# Setting the density of LuS (rock salt) by varying the share of S replaced by Se

The task is to find the share of S replaced by Se that brings the density of LuS (rock salt) to 9.45 g/cm³, within 0.03 g/cm³. Each run is a calculation with SOGGA in VASP. Only the settings 0, 25, 50, 75 and 100 % can be computed. Values between them are not available.

A first calculation at 0 % yields 9.26 g/cm³.
The value from the first run is too low. That run used the outermost setting, so nothing lies further in that direction. We therefore turn to 50 %, and obtain 9.60 g/cm³.
On a linear estimate, the target lies at about 28 %. The nearest setting we can use is 25 %. There the value is 9.44 g/cm³.
That value falls within the tolerance, and the search stops here.